The aim is to find which of 11 films with (110) faces has an electron affinity of 4.4 eV, within 0.1 eV, calculating one candidate at a time with SCAN in VASP. Before these calculations, all structures were relaxed with r2SCAN. From earlier calculations, band gap is already known for each candidate:

| candidate | crystal structure | film | band gap (eV) |
|---|---|---|---|
| ZnO(110) | rock salt | 15.1 Å | 0.50 |
| ZrSeS(110) | Imma | 10.7 Å | 0.87 |
| TiO2(110) | rutile | 6.5 Å | 2.75 |
| SrCl2(110) | fluorite | 12.2 Å | 5.26 |
| PaYO4(110) | I4_1/amd | 7.5 Å | 3.33 |
| GeO2(110) | I-42d | 7.2 Å | 2.84 |
| SrTe(110) | rock salt | 11.9 Å | 1.77 |
| SiGeO4(110) | C222_1 | 15.0 Å | 4.95 |
| MgGeP2(110) | I-42d | 8.2 Å | 1.23 |
| SiO2(110) | C222_1 | 8.8 Å | 3.30 |
| AlP(110) | zinc blende | 5.8 Å | 0.68 |

For films with (110) faces, earlier results indicate that electron affinity mostly falls where band gap is larger. The search uses this to pick candidates.

The search begins with SrTe(110), which gives 2.4 eV. The value lies below the target. A candidate with a smaller band gap is needed. ZnO(110), at 0.50 eV, gives 4.8 eV. From the last two results, a straight line points to a band gap of about 0.71 eV. Closest to that is AlP(110), with 0.68 eV, which gives 5.1 eV. Contrary to the rule of thumb, the value for AlP(110) lies further off, so band gap does not settle everything. The search goes on from here. Since the result is too high, MgGeP2(110) is chosen next for its larger band gap of 1.23 eV, and it gives 4.4 eV. At 4.4 eV, MgGeP2(110) lies within the tolerance, so the search ends after four runs.